The question was which of 8 crystals that contain antimony would reach an effective hole mass of 0.118 mₑ, to within 0.005 mₑ. To answer it, the effective hole mass was calculated for one candidate after another with WC, using GPAW 26.7.0. The table below lists the minimum direct gap of each candidate, taken from earlier calculations.

```
candidate        structure  minimum direct gap (eV)
GaAlSb2                R3m                    0.315
LiSbS2                P3m1                    0.742
Al2SbAs              P-4m2                    0.643
TaFeSb        half-Heusler                    1.523
Al2Ga2SbAs2P          Aem2                    0.733
Al3SbAs2              P3m1                    0.687
Al3Sb2As             I-4m2                    0.901
GaAlSb2              P-4m2                    0.516
```

The choice was guided by earlier results for crystals that contain antimony, in which a larger minimum direct gap was mostly found together with a larger effective hole mass.

I started with Al3Sb2As, which gave 0.183 mₑ. The value was too high. The next candidate therefore had a smaller minimum direct gap: LiSbS2, with 0.742 eV, which gave 0.120 mₑ. The result was within the tolerance, so this crystal was the one looked for.